The question is at which share of Cu replaced by Al the lattice parameter c of SrCuO2 (P4/mmm) reaches 3.459 Å, within 0.001 Å, and PET-OMat-S calculations in UPET are used to find it. We can run the calculation at 0, 8.33, 12.5 and 25 % and at no other setting.

A first calculation at 12.5 % comes out at 3.472 Å.
That is higher than wanted. To find out in which direction to move, a second run was done at 0 %, with the result 3.482 Å.
A linear estimate from the last two results points to roughly 28.7 %. Running at 25 %, the nearest setting to that, gives 3.459 Å.
This is close enough to the target of 3.459 Å, and the search ends after three runs.